**Identification of a crystal with a given volume per atom among crystals of space group I-4m2**

It was to be determined which of 12 crystals of space group I-4m2 has a volume per atom of 12.56 Å³ within 0.70 Å³. Candidates were calculated one after the other using the chgnet package at the CHGNet 0.3.0 level.

The mean atomic mass, already known for each candidate, is listed in the following table.

| candidate | mean atomic mass (u) |
|---|---|
| Al3Ga2As5 | 59.50 |
| GeSnO4 | 42.56 |
| TiGeO4 | 30.75 |
| AlGa2P3 | 43.23 |
| Ga2InAs3 | 79.84 |
| HfCdAs2O8 | 47.39 |
| BaFeCoAs2 | 80.39 |
| Mg2Cd3S5 | 54.61 |
| TiVO4 | 27.13 |
| Mg2Cd3Te5 | 102.38 |
| La3Ti2N3O4 | 51.54 |
| Mg2Cd3Se5 | 78.07 |

The selection is guided by earlier results for crystals of space group I-4m2, in which a higher mean atomic mass mostly went with a larger volume per atom. The search was started with Mg2Cd3Te5. Its volume per atom was found to be 35.47 Å³. The value exceeds the target. Accordingly, TiGeO4, whose mean atomic mass is lower at 30.75 u, was calculated next and yielded 11.43 Å³. The value falls short of the target. Accordingly, GeSnO4, whose mean atomic mass is higher at 42.56 u, was calculated next and yielded 12.66 Å³. This crystal is therefore the one that was sought, and the search is ended.